## Minimum direct gap of HfGeO4 (P-4m2) as a function of pressure

At which pressure does HfGeO4 (P-4m2) attain a minimum direct gap of 1.37 eV, to within 0.02 eV? This was determined from PBE calculations performed with the unnamed plane-wave code. Calculations are available only at the following settings: 0, 4, 8 and 16 GPa.

We began at 0 GPa, which yields 1.03 eV. A value below the target at the limiting setting restricted the search to the settings on the opposite side. Accordingly, 4 GPa was chosen for the second run, and it gave 1.12 eV. Drawing a straight line through the two most recent runs gives an estimate of about 15.1 GPa. The nearest setting available is 16 GPa, which yields 1.37 eV. With the target of 1.37 eV reproduced within the tolerance, the search is complete.